Among 14 crystals of space group P-3m1 that contain antimony, I search for an elastic constant C11 of 55.7 GPa within 2.0 GPa, using PET-MAD-S 1.6 in UPET for one candidate after another. Earlier calculations provide the mean nearest-neighbour distance for each candidate, as follows.

```json
[
  {"candidate": "AlIn2Sb3", "mean nearest-neighbour distance (Å)": 2.945},
  {"candidate": "CaPb2Sb2", "mean nearest-neighbour distance (Å)": 3.196},
  {"candidate": "Ba2NbSbS6", "mean nearest-neighbour distance (Å)": 2.675},
  {"candidate": "AlIn2SbP2", "mean nearest-neighbour distance (Å)": 2.709},
  {"candidate": "SrSn2Sb2", "mean nearest-neighbour distance (Å)": 3.066},
  {"candidate": "Ag2AuSb", "mean nearest-neighbour distance (Å)": 2.903},
  {"candidate": "Sb3Se2S", "mean nearest-neighbour distance (Å)": 2.918},
  {"candidate": "SrMg2Sb2", "mean nearest-neighbour distance (Å)": 2.977},
  {"candidate": "LiSbTe2", "mean nearest-neighbour distance (Å)": 3.029},
  {"candidate": "CaCd2Sb2", "mean nearest-neighbour distance (Å)": 2.946},
  {"candidate": "BaSrMg4Sb4", "mean nearest-neighbour distance (Å)": 3.002},
  {"candidate": "BaCa2Sb2", "mean nearest-neighbour distance (Å)": 3.244},
  {"candidate": "In2AuSb3", "mean nearest-neighbour distance (Å)": 2.904},
  {"candidate": "SrCaCd4Sb4", "mean nearest-neighbour distance (Å)": 2.965}
]
```

My choice was guided by earlier results for crystals of space group P-3m1 that contain antimony. In these, a larger mean nearest-neighbour distance mostly comes with a lower elastic constant C11.

1. For CaCd2Sb2, the first candidate, I get 79.3 GPa.
2. To bring the value down, I pick SrSn2Sb2, with a larger mean nearest-neighbour distance (3.066 Å), and get 45.9 GPa.
3. Drawing a straight line through the last two results, I expect the target at a mean nearest-neighbour distance of about 3.031 Å. LiSbTe2, with 3.029 Å, is nearest and gives 54.9 GPa.

With this result, the search is complete. This is the crystal I was after.